## Setting the band gap of LiNbO3 (R3c) by shear strain between [0001] and [1-100]

Which shear strain between [0001] and [1-100] gives LiNbO3 (R3c) a band gap of 3.41 eV? A deviation of up to 0.01 eV is accepted. The band gap is calculated with PBEsol in the unnamed plane-wave code. Only 0, +1.2, +2.4 and +3.6 % are open to calculation.

The first setting tried is 0 %. It yields 3.50 eV. The value from the first run is too high. That run used an extreme setting, so every remaining setting lies on one side. We try +1.2 % next and get 3.46 eV. Assuming a straight line through the last two runs, the target falls at about +2.7 %. The nearest setting, +2.4 %, gives 3.43 eV. A straight line through the last two runs reaches the target near +3.2 %. The nearest available setting is +3.6 %, which gives 3.41 eV. Close enough to the target of 3.41 eV. The search ends after four runs.